# Setting the lattice parameter a of NiS (NiAs type) with the pressure: a worked example

Our task concerns NiS (NiAs type). We look for the pressure at which its lattice parameter a is 3.41 Å, within 0.01 Å. The calculations use PBEsol and run in VASP. Only the following settings can be chosen for a run: 0, 5, 10 and 15 GPa.

Our starting point is 15 GPa. There the calculation gives 3.32 Å. The current value is too low. Here the physics helps, since pressure usually shortens the lattice parameters. The next setting is therefore 10 GPa. It gives 3.34 Å.

We moved in the right direction, but not far enough. The next run is further on, at 5 GPa. It gives 3.37 Å. A linear estimate from the last two runs points to about -1.7 GPa. We cannot use that exact value. The closest setting is 0 GPa, and it gives 3.41 Å. This is within the tolerance. So the search stops here.